This search asks which of 11 crystals that contain bromine reaches an elastic constant C12 of 19.4 GPa, with a tolerance of 1.0 GPa. The calculations use PET-MAD-S 1.6+D3(BJ) in UPET 0.3.1 and treat the candidates one by one.

We can draw on earlier calculations here, since they give the formation energy of every candidate. The table that follows summarizes them.

| candidate | structure | formation energy (eV/atom) |
|---|---|---|
| MgPb2Br6 | P-31m | −1.402 |
| Zn2PBr | P3m1 | −0.545 |
| CdPtBr6 | R-3m | −0.761 |
| Mg2BrCl3 | P3m1 | −2.141 |
| ZnCd3Br2Cl6 | P3m1 | −1.351 |
| Cd2BrCl3 | P3m1 | −1.372 |
| Zn3CdBr2Cl6 | P3m1 | −1.333 |
| Ca2H2BrCl | P4mm | −1.724 |
| MgSn2Br6 | P-31m | −1.236 |
| LiBiBr4 | R-3m | −0.980 |
| ZnCdAsBr | R3m | −0.419 |

To choose among the candidates, we rely on earlier results for crystals that contain bromine. In those, a higher formation energy has mostly been accompanied by a higher elastic constant C12.

The first candidate is Zn2PBr, and the calculation gives an elastic constant C12 of 42.3 GPa.

To bring the value down toward the target, we pick a crystal with a lower formation energy, namely MgPb2Br6 with −1.402 eV/atom. It yields 24.2 GPa.

From a linear estimate based on the last two results, the target lies at a formation energy of about −1.629 eV/atom. Among those left, Ca2H2BrCl is nearest (−1.724 eV/atom) and gives 19.2 GPa.

That is close enough to 19.4 GPa, which makes this crystal the one we wanted. We needed three runs to find it.